## Screening crystals that contain nitrogen by volume per atom

To find a volume per atom of 10.310 Å³, within 0.700 Å³, among 12 crystals that contain nitrogen, we evaluate the candidates one at a time with PBE in the unnamed code. Each candidate's mean atomic mass is known in advance, as the following table shows.

\begin{tabular}{lr}
\hline
candidate & mean atomic mass (u) \\
\hline
BN (Aem2) & 12.41 \\
Ga4As3N (Cmmm) & 64.71 \\
Ti2Al3N5 (R-3m) & 24.67 \\
Sr3SbN (Pm-3m) & 79.73 \\
Ca2Ge3N (P4/mmm) & 52.01 \\
Mn3AlN4 (I-42m) & 30.98 \\
Hf2TaN4 (C2/m) & 84.85 \\
Ta2N (P1) & 125.30 \\
YN (I4mm) & 51.46 \\
NbAl4N3 (Im-3m) & 30.36 \\
Mg3Sn2N2 (Cmm2) & 48.34 \\
Al3Ga2N5 (I4/mmm) & 29.04 \\
\hline
\end{tabular}

Among crystals that contain nitrogen, a higher mean atomic mass mostly goes with a larger volume per atom, as earlier results show. The search uses this to pick candidates. We begin with Mg3Sn2N2 and obtain 25.829 Å³. The value lies above the target, and Ti2Al3N5, with a lower mean atomic mass of 24.67 u, comes next. The calculation yields 8.941 Å³. From the last two results, a linear estimate places the target at a mean atomic mass of about 26.59 u. We choose Al3Ga2N5, whose mean atomic mass of 29.04 u is nearest, and obtain 8.968 Å³. To raise the result, the next candidate is Mn3AlN4, whose mean atomic mass of 30.98 u is higher. It gives 9.942 Å³. With this result, the search has found the crystal it looks for.